Tuning the density of GaBO3 (R-3c) by biaxial strain in the (10-10) plane

At which biaxial strain in the (10-10) plane does the density of GaBO3 (R-3c) reach 4.90 g/cm³, within 0.01 g/cm³? Calculations with PET-MAD-S 1.6 in UPET 0.3.1 answer this. The settings available for runs are 0, +1, +2 and +3 %, and no others.

The search begins with a run at 0 %, which gives 4.97 g/cm³. The current value is too high. The next setting follows from physics, because stretching a crystal usually lowers its density. We choose +1 %. It yields 4.90 g/cm³. This falls within the tolerance of the target value, 4.90 g/cm³. The search ends after two runs.